## Finding the pressure that gives HfSnO4 (R-3m) a chosen lattice parameter a

The task is to find the pressure at which HfSnO4 (R-3m) has a lattice parameter a of 3.5076 Å, to within 0.0010 Å. The calculations use PBEsol in VASP. Only the following settings are available for runs: 0, 2.5, 5 and 7.5 GPa.

The run at 5 GPa comes first and gives 3.4977 Å. At this stage the value is too low. Physics helps with the next step: pressure usually shortens the lattice parameters. We therefore choose 2.5 GPa, which gives 3.5076 Å. The value falls within the tolerance, so no further runs are needed. In all, the search took two runs.